For Al2CoNi (P2_1), the strain along [100] under uniaxial stress is varied until the volume per atom equals 12.13 Å³ within 0.01 Å³. All runs use PET-OMat-S in UPET 0.3.1. The available settings are limited to -3, -2, -1 and 0 %.

The first run is made at 0 %. Result: 12.19 Å³. The value so far is too high. Since stretching a crystal usually gives it more volume, −1 % was run next. It gave 12.13 Å³. The target of 12.13 Å³ is met within the tolerance. The search is complete after two runs.